**Selecting from crystals that contain niobium by bulk modulus**

Which of 13 crystals that contain niobium has a bulk modulus of 273.64 GPa, within 9.00 GPa? We calculate the bulk modulus one candidate at a time with PET-OMat-S in UPET. From earlier calculations, the candidates have the following values of formation energy.

| candidate | formation energy (eV/atom) |
|---|---|
| TaNb2V3N6 (P-6) | -1.0521 |
| NbAl2Co8Ag (P3m1) | -0.0913 |
| Ta3NbN4 (Pmm2) | -1.1854 |
| NbCo2Ni (Pmm2) | -0.0358 |
| NbVN2 (Imm2) | -1.1360 |
| NbNiGe (P6_3mc) | -0.4061 |
| Hf2NbMoC4 (R3m) | -0.6351 |
| TaNbV2Se8 (P-1) | -0.6143 |
| NbMnFe4 (P-6m2) | -0.0186 |
| Ti2NbCN2 (I4mm) | -1.2534 |
| Ti3Nb3SnSb (R3) | -0.3045 |
| TiNb3C2N2 (R3m) | -0.9184 |
| Ta2NbMo3 (P4/mmm) | -0.1515 |

In earlier results for crystals that contain niobium, candidates with a higher formation energy were mostly those with a lower bulk modulus. This informs which one we try next.

Our first calculation, for Ta2NbMo3, yields 218.34 GPa. The result is below the target. Next is NbNiGe, with a lower formation energy of -0.4061 eV/atom, giving 166.79 GPa. The result for NbNiGe breaks the rule of thumb, a reminder that the formation energy is not the only factor. The search continues. Since the value falls short, we try TiNb3C2N2, whose formation energy is lower at -0.9184 eV/atom. It gives 274.70 GPa. This is the crystal we were after, which completes the search.